Goal: among 11 crystals that contain sulfur, find one whose maximum zone-centre phonon frequency without LO shift is 1532 cm⁻¹ within 6 cm⁻¹. Calculations use r2SCAN+rVV10 in VASP 6.6.1, one crystal at a time.

Here is the mean nearest-neighbour distance of each candidate, taken from earlier calculations.

```
candidate	mean nearest-neighbour distance (Å)
WMoS4 (P-6m2)	2.4064
GaInS2 (P6_3mc)	2.4297
CS2 (rutile)	1.5476
GaInS2 (P-6m2)	2.4295
SnSeS (P3m1)	2.6283
WSnSe2S2 (P3m1)	2.5348
HfPtSe2S2 (P2/m)	2.4839
MoSnS4 (P2/m)	2.4432
HfTiS4 (P-3m1)	2.4824
WSnS4 (P-6m2)	2.4953
Hf3Se5S (P3m1)	2.6374
```

Earlier results for crystals that contain sulfur show that a larger mean nearest-neighbour distance mostly goes with a lower maximum zone-centre phonon frequency without LO shift. This guides the choice.

1. We start with Hf3Se5S, which gives 307 cm⁻¹.
2. This is too low, so we pick a crystal with a smaller mean nearest-neighbour distance: CS2, at 1.5476 Å. It gives 1535 cm⁻¹.

The result meets the target of 1532 cm⁻¹, so this is our crystal.